The goal is the pressure at which BaSi2 (P-3m1) has a Fermi velocity of 6.02 ×10⁵ m/s, to within 0.01 ×10⁵ m/s. Runs use r2SCAN in VASP 6.6.1. The geometries used here were relaxed with PBEsol in a separate step. Only the settings 0, 1, 2 and 4 GPa are available for runs.

The search begins at 2 GPa, with a result of 6.08 ×10⁵ m/s. Too high, but one run alone gives no direction. A second run at 4 GPa gives 6.15 ×10⁵ m/s.

A straight line through the last two runs reaches the target at about 0.3 GPa. The nearest available setting is 0 GPa, which gives 5.94 ×10⁵ m/s. Between 0 GPa and 2 GPa lies the target, so we run at 1 GPa, which gives 6.02 ×10⁵ m/s. This matches the target of 6.02 ×10⁵ m/s within tolerance. The search stops after four runs.